Search among crystals that contain ruthenium by density

Calculations with rev-vdW-DF2 in VASP are made, candidate by candidate, to find which of 10 crystals that contain ruthenium reaches a density of 8.08 g/cm³ within 0.30 g/cm³.

The mean atomic mass is already known for each candidate and is listed below.

| candidate | mean atomic mass (u) |
|---|---|
| Nb2CuRu (P4/mmm) | 87.61 |
| Nb2PtRu (P4/mmm) | 120.49 |
| CoRu2Sn (Heusler) | 94.95 |
| Nb2AgRu (P4/mmm) | 98.69 |
| FeRuCl6 (R3) | 46.20 |
| Ni3Pt2Ru3 (P4mm) | 108.68 |
| RuSi (CsCl type) | 64.58 |
| RuS2 (Pa-3) | 55.06 |
| CoRuSn8 (I-4c2) | 110.97 |
| RuSe2 (Pa-3) | 86.34 |

Among crystals that contain ruthenium, a higher mean atomic mass has mostly gone with a higher density in earlier results. The choice of candidate is guided by this. The density of Nb2AgRu, taken first, comes out as 9.85 g/cm³. With the result too high, RuSe2 is calculated next, as its mean atomic mass of 86.34 u is lower. The value obtained is 8.05 g/cm³. This result is close enough to 8.08 g/cm³, and the crystal is taken as the one sought. In total, two runs were made.